Search among gallium vacancies for a prescribed defect formation energy

The defect formation energy of 9 gallium vacancies is computed candidate by candidate at the PET-OMat-S+D3(BJ) level in UPET 0.3.1 until a value of 2.5 eV within 0.1 eV is obtained. The following table lists the candidates together with their maximum shift of a host atom, taken from earlier calculations.

```
candidate    crystal structure                                                                                           defect  max. shift of a host atom (Å)
Ga2In2TeSe3               P3m1               Ga vacancy (site 2 of 2), −3% biaxial strain in the (0001) plane, cell of 31 atoms                          1.237
Ga2TeSe                  P-6m2                                             Ga vacancy (next to 1 Ga and 3 Se), cell of 31 atoms                          0.480
Ga8Te3Se3S2               P3m1                                                       Ga vacancy (site 2 of 8), cell of 47 atoms                          0.958
GaInSb2                  P-4m2                                                       Ga vacancy (site 1 of 2), cell of 23 atoms                          0.499
Ga3InSe4                  P3m1                                                       Ga vacancy (site 3 of 3), cell of 31 atoms                          0.860
GaCuI4                     I-4                                                                     Ga vacancy, cell of 29 atoms                          0.501
KGa3                     I-4m2                                                       Ga vacancy (4-fold site), cell of 23 atoms                          0.564
Ga3InTeSe3                P3m1  Ga vacancy (next to 1 Ga and 3 Se), −0.75% biaxial strain in the (0001) plane, cell of 31 atoms                          2.292
AlGa5As6                  P3m1                                                       Ga vacancy (site 1 of 5), cell of 47 atoms                          0.381
```

Earlier results for gallium vacancies show that a larger maximum shift of a host atom mostly goes with a lower defect formation energy, and this trend is used to guide the choice of candidates. A value of 2.0 eV is obtained for the Ga vacancy in GaInSb2, the first candidate. As the result is too low, the Ga vacancy in AlGa5As6 is calculated next, its maximum shift of a host atom of 0.381 Å being smaller. It yields 2.9 eV. A linear estimate from the last two results puts the target near a maximum shift of a host atom of 0.433 Å. The nearest remaining candidate, the Ga vacancy in Ga2TeSe, with 0.480 Å, yields 2.5 eV. This crystal is therefore the one sought, and the search was ended after three runs.